A search among crystals of two elements for a given density

Goal: find, among 10 crystals of two elements, a crystal whose density is within 0.2 g/cm³ of 7.2 g/cm³. The density of each candidate is calculated separately with mBEEF in VASP.

The mean atomic mass of each candidate is known in advance:

```
candidate   structure  mean atomic mass (u)
NbW              Cmmm                   138
VRu         CsCl type                    76
Zr2C             R-3m                    65
TiS         NiAs type                    40
W2P3            P-6m2                    92
ZrN         rock salt                    53
TaAl3          I4/mmm                    65
FeO         rock salt                    36
NbAl3          I4/mmm                    43
BaPb3      Cu3Au type                   190
```

Earlier results show a trend for crystals of two elements. Those whose mean atomic mass is higher mostly have a higher density, and this guides the selection.

For W2P3, the first candidate, the density comes out at 10.0 g/cm³. The result exceeds the target. Moving to a lower mean atomic mass, we take NbAl3 (43 u), which gives 4.6 g/cm³. The result falls short of the target. Moving to a higher mean atomic mass, we take VRu (76 u), which gives 9.5 g/cm³. That is too high, so a crystal with a lower mean atomic mass comes next: ZrN, with a mean atomic mass of 53 u. It gives 7.3 g/cm³. This is the crystal the search was looking for.